This entry records a search for the pressure at which PH2SeC8F3 (P-1) attains a minimum direct gap of 1.21 eV to within 0.02 eV, using LDA in VASP 6.6.1. All structures were first relaxed with HSE06+D3, and the properties were then calculated on those geometries. Calculations for this entry are available only at 0, 1.5, 3 and 6 GPa.

The opening run is made at 1.5 GPa and comes out at 1.47 eV. That is above the target, but one run alone does not reveal the direction to take. A second run at 6 GPa yields 1.21 eV. This meets the target: at 6 GPa the value is 1.21 eV, found after two runs.